Finding the strain along [100] under uniaxial stress that gives SrHfTiPbO6 (Pmm2) a set minimum direct gap

We calculate the minimum direct gap of SrHfTiPbO6 (Pmm2) with PBE in CP2K at several values of the strain along [100] under uniaxial stress until it equals 2.823 eV within 0.005 eV. The geometries come from an earlier relaxation with PBEsol. Runs can be made at -3.6, -2.4, -1.2 and 0 % only.

Start at -1.2 %, which gives 2.867 eV. The value exceeds the target. A second run at -2.4 %, to find the direction, gives 2.822 eV. This is within the tolerance of the target, so the search ends.